Which of these 8 crystals of space group I-4m2 reaches a maximum atomic spin moment of 6.7 μB, to within 0.2 μB? Candidates were calculated one by one, PBE in the unnamed code. The volume per atom of each candidate is known from earlier calculations:

<table>
<tr><th>candidate</th><th>volume per atom (Å³)</th></tr>
<tr><td>NbFeO4</td><td>12.550</td></tr>
<tr><td>MnNiSb</td><td>17.371</td></tr>
<tr><td>GdPdRuSi2</td><td>16.956</td></tr>
<tr><td>VFeO4</td><td>11.096</td></tr>
<tr><td>FePdB2</td><td>9.226</td></tr>
<tr><td>FeCoB2</td><td>7.943</td></tr>
<tr><td>TaFeO4</td><td>12.597</td></tr>
<tr><td>TiVO4</td><td>11.310</td></tr>
</table>

Earlier results for crystals of space group I-4m2 show that those with a larger volume per atom mostly have a larger maximum atomic spin moment. That guides the choice here. The first run, for NbFeO4, gives 3.6 μB. Too low. Moving to a larger volume per atom, I ran GdPdRuSi2 (volume per atom 16.956 Å³) and got 7.0 μB. Since the value is too high, a smaller volume per atom is needed. TaFeO4, with 12.597 Å³, gives 3.6 μB. Nothing found. Going by the data collected and the rule the search follows, the window for volume per atom is 12.597 Å³ to 16.956 Å³, and no remaining candidate sits inside it. The nearest value came from GdPdRuSi2: 7.0 μB.